The question is which share of Se replaced by Te gives Mo4Se3S5 (Pm) a lattice parameter c of 12.94 Å, with a tolerance of 0.03 Å. Runs with LDA in CP2K settle it. Our calculations admit no settings other than 0, 33.3, 66.7 and 100 %.

A first calculation at 0 % returns 12.32 Å. The search begins at one end of the available settings. The result lies below the target, which points the search inward. The run with 33.3 % follows and gives 12.51 Å. The direction is correct, yet the step falls short. The next run, at 100 %, lies further on and yields 12.94 Å. The result is close enough to the target of 12.94 Å, so no further run is needed.